Among 11 crystals of space group P4/mmm, the one sought has a Young's modulus of 64.8 GPa, allowing 8.0 GPa. Its Young's modulus is obtained candidate by candidate with MACE-MPA-0 in MACE.

Earlier calculations give the volume per atom of each candidate, as listed below.

<table>
<tr><th>candidate</th><th>volume per atom (Å³)</th></tr>
<tr><td>HfCrC2</td><td>10.6</td></tr>
<tr><td>LiCdH2</td><td>12.2</td></tr>
<tr><td>Mg2CdSnSe4</td><td>23.5</td></tr>
<tr><td>AlCu9Pt2</td><td>12.8</td></tr>
<tr><td>Ta5CoMo4</td><td>16.4</td></tr>
<tr><td>CsSrI2Cl</td><td>48.2</td></tr>
<tr><td>Mg2ZnCuO4</td><td>9.8</td></tr>
<tr><td>Ti2AlCo</td><td>14.4</td></tr>
<tr><td>MnCo2Ni2CuPt2</td><td>12.8</td></tr>
<tr><td>WSnO4</td><td>10.8</td></tr>
<tr><td>Fe4CoNi2Cu</td><td>11.6</td></tr>
</table>

In earlier results for crystals of space group P4/mmm, crystals whose volume per atom is larger mostly had a lower Young's modulus. The search follows this rule within the family.

1. The first candidate is Fe4CoNi2Cu, with a Young's modulus of 163.5 GPa.
2. With the result too high, Mg2CdSnSe4 is chosen for its larger volume per atom of 23.5 Å³. It returns 68.7 GPa.

With this result, the crystal sought has been found, and the search stops after two runs.